For Rh (fcc), we searched for the share of Rh replaced by Cu that brings the volume per atom to 12.59 Å³, allowing a deviation of 0.10 Å³, using PBEsol as implemented in VASP. Runs are available at 0, 25, 50, 75 and 100 % and at no other settings.

The first run, at 0 %, gives 13.50 Å³. Because the first run was already at a limit of the range and came out too high, the remaining choices all fall on one side. 25 % was next in line and produced 13.11 Å³. A straight line through the last two runs reaches the target at about 58 %. The nearest available setting is 50 %, which gives 12.61 Å³. This is within the tolerance of the target value, so the search ends here after three runs.